We want to find the pressure at which NiAs (NiAs type) attains an elastic constant C44 of 66 GPa, to within 2 GPa. This is done with a series of calculations using PET-OMAD-S in UPET. In answering it, we can draw only on calculations at 0, 2, 4 and 8 GPa, the settings at which runs are possible.

Starting at 0 GPa, we obtain 53 GPa.

With the first setting at the end of the range giving a value that is too low, there is only one direction left in which to look. The search therefore continues with 2 GPa, which yields 57 GPa.

If the last two results are joined by a straight line, the target falls at about 6.5 GPa. The closest setting on offer is 8 GPa, which gives 69 GPa.

Since the runs at 2 GPa and 8 GPa bracket the target, we choose 4 GPa, which lies between them, and obtain 61 GPa.

The search ends without a suitable setting. The results for the neighbouring settings 4 GPa and 8 GPa lie on either side of the target of 66 GPa, but neither falls within the tolerance. The closer of the two is 8 GPa, with 69 GPa, and a straight line between the two results would reach the target at about 6.5 GPa.

To close this part, the table below summarizes every run in the sequence in which it was carried out.

```
pressure (GPa)	C44 (GPa)
0	53
2	57
8	69
4	61
```